# Biaxial strain in the (001) plane needed for a chosen volume per atom in AuPdSn8 (C222)

Goal: find the biaxial strain in the (001) plane that gives AuPdSn8 (C222) a volume per atom of 23.84 Å³, to within 0.03 Å³. Each run is a PBEsol calculation in GPAW. The search is limited to -2.25, -1.5, -0.75 and 0 %. Runs at other settings are not possible.

The first run, at -1.5 %, gives 23.60 Å³.

So far the result is too low. We know that stretching a crystal usually gives it more volume. This points to -0.75 %, which gives 23.83 Å³. That is close enough to 23.84 Å³. The search stops after two runs.